## Which of the films that contain iron has the wanted net spin moment per atom

Let's find which of 8 films that contain iron reaches a net spin moment per atom of 1.80 μB, within 0.04 μB. The net spin moment per atom of each candidate comes from LDA in Quantum ESPRESSO 7.5, one at a time. We took the structures as relaxed with PBE and then ran the calculations on them. So before starting, here is the density of states near the Fermi level of each candidate, as found in earlier calculations.

| candidate | crystal structure | film | DOS within 0.2 eV of the Fermi level (states/eV per atom) |
|---|---|---|---|
| Fe2CoAu(110) | Pmmm | 8.7 Å | 1.06 |
| Fe5Ru2(001) | – | 10 Å, Ru at the surface | 1.10 |
| FeTc(0001) | – | 9 Å, Fe at the surface | 1.93 |
| AlFe(110) | CsCl type | 10.2 Å | 1.05 |
| FeNi2(110) | I4/mmm | 8.9 Å | 1.02 |
| FeNi3(111) | Cu3Au type | 10.2 Å | 0.90 |
| FeCo2(0001) | CdI2 type | 18.5 Å | 1.24 |
| MnFeNi4Si2(110) | – | 8 Å, Fe at the surface | 0.91 |

The choice is guided by earlier results for films that contain iron, in which a higher density of states near the Fermi level mostly came with a larger net spin moment per atom.

We start with MnFeNi4Si2(110), and its net spin moment per atom comes out at 0.94 μB. The value is below the target, so we move to FeCo2(0001), with its higher density of states near the Fermi level of 1.24 states/eV per atom. It gives 1.94 μB. The linear estimate says a density of states near the Fermi level of about 1.19 states/eV per atom. The best match left is Fe5Ru2(001), with 1.10 states/eV per atom, and it comes out at 1.79 μB. That is within the tolerance, so this crystal is the one we were looking for, found after three runs.